At what share of In replaced by Al does the extinction coefficient at 589 nm of GaInSbAs (P2) reach 1.286, within 0.030? Calculations with PBEsol in VASP answer this. Runs are possible only at 0, 33.3, 66.7 and 100 %.

The first setting tried is 33.3 %. It yields 1.565. The value is too high. One run cannot tell the direction. We try 100 % next and get 1.030. The linear estimate from the last two runs is about 68 %. We take 66.7 %, the nearest available, and obtain 1.281. That is within the tolerance, so no further run is needed. Total: three runs.